At which biaxial strain in the (001) plane would the volume per atom of BaSrZrTiO6 (F-43m) come to 13.77 Å³, within 0.03 Å³? We answered this with rigid-ion Morse runs in LAMMPS 22 Jul 2025. Runs were possible only at -2, -1, 0, +1 and +2 %.

The first run, at 0 %, gave 13.44 Å³. So far the value had been too low. As stretching a crystal usually gives it more volume, the search continued at +2 %, where the result was 13.76 Å³. This was within the tolerance, and the search ended after two runs.